Goal: find which of 12 crystals that contain gallium has a band gap of 0.77 eV, within 0.10 eV. Candidates are calculated one at a time with PBE in GPAW 26.7.0. Structures come from an earlier relaxation with PBEsol. Known mean atomic masses of the candidates:

```
candidate   structure  mean atomic mass (u)
GaAlAs2           R3m                 61.64
Lu2AlGaO6        C2/m                 54.26
AlGaIn4Sb6       P3m1                107.21
Al2GaInSb4       Pmm2                 90.69
GaInBi2O6          R3                 69.85
KGaTeS            R3m                 67.12
Al2GaN3            Cm                 27.62
Al2Ga3InP6         Cm                 46.98
AlGa5As6         Pmm2                 68.76
GaInTl2Se4       P2/m                113.65
GaAlN2           P2/m                 31.18
Ga3InSb2P2       Fmm2                 78.68
```

Earlier results for crystals that contain gallium show that those with a higher mean atomic mass mostly have a smaller band gap. This guides the choice.

We start with Al2GaInSb4. Its band gap comes out as 0.52 eV. This is too low, so next is a crystal with a lower mean atomic mass: Ga3InSb2P2, with 78.68 u. It gives 0.00 eV. The result for Ga3InSb2P2 moved away from the target, against the rule of thumb, so mean atomic mass is not all that counts. The search continues. Since the value is too low, we pick GaAlAs2, whose mean atomic mass is lower at 61.64 u. The result is 0.93 eV. A straight line through the last two results meets the target at a mean atomic mass of about 64.57 u, so we calculate KGaTeS, the nearest remaining at 67.12 u, and get 0.73 eV. This is the crystal that was looked for, and the search ends.